Here the question is at what biaxial strain in the (111) plane the density of Mg3CdS4 (P-43m) comes to 2.888 g/cm³ within 0.008 g/cm³, and it is answered by SevenNet-l3i5 calculations run in SevenNet 0.13.0. Runs are restricted to -4.5, -3, -1.5 and 0 %.

Starting at 0 %, the calculation yields 2.734 g/cm³. So far the result is too low, and stretching a crystal usually lowers its density. The search therefore moves to -3 %, where the value is 2.835 g/cm³. Next, -4.5 % is chosen as the available setting nearest to -4.6 %, where a straight line through the last two results meets the target. It gives 2.891 g/cm³. That is close enough to 2.888 g/cm³, and the search concludes after three runs.

In the table that follows, each run mentioned above appears in the order in which it was performed.

```
strain (%)	density (g/cm³)
0	2.734
-3	2.835
-4.5	2.891
```